At which share of Sb replaced by As does the shear modulus of BSb (zinc blende) come to 71 GPa, within 1 GPa? We run PET-OMAD-S calculations in UPET 0.3.1 to find out. At present the workflow accepts just the settings 0, 25, 50, 75 and 100 %.

We begin with a run at 75 %, which gives 95 GPa. Too high so far. To learn which way to go, we add a run at 100 %, which gives 107 GPa. The last two runs define a straight line that meets the target at roughly 25 %. We take 25 %, the nearest available setting, and obtain 74 GPa. The change goes the right way but does not reach the target yet. A run further on, at 0 %, gives 71 GPa. The value is close enough to 71 GPa, so no further runs follow.